This memo reports a search among 10 crystals that contain selenium for one with a density of 5.592 g/cm³, to within 0.030 g/cm³. Candidates are calculated one after another with Stillinger-Weber using LAMMPS.

Each candidate's mean atomic mass is available beforehand, as listed here.

```
candidate,structure,mean atomic mass (u)
Zn3Te2Se,C222_1,88.39
Cd6Te2Se3S,Cm,99.89
ZnCd3SeS3,P3m1,72.22
Cd2Hg3Te4Se,C2,141.60
Zn4HgSe2S3,Cm,71.62
Zn4Se3S,R3m,66.31
Cd4TeSe2S,Pmm2,95.91
Cd8Te4Se3S,P3m1,104.92
Zn2SeS,Pmc2_1,60.45
Zn5Te4Se,Imm2,91.63
```

For crystals that contain selenium, earlier results link a higher mean atomic mass to a higher density in most cases. The choice of candidates follows that trend. Zn4Se3S was calculated first and gives 4.989 g/cm³. That is too low, so a crystal with a higher mean atomic mass is next: Zn3Te2Se, with a mean atomic mass of 88.39 u. It gives 5.550 g/cm³. On a linear estimate, the target corresponds to a mean atomic mass of about 90.04 u. Running Zn5Te4Se, the closest remaining candidate at 91.63 u, gives 5.594 g/cm³. The crystal meets the requirement, so no further candidates are checked. Total: three runs.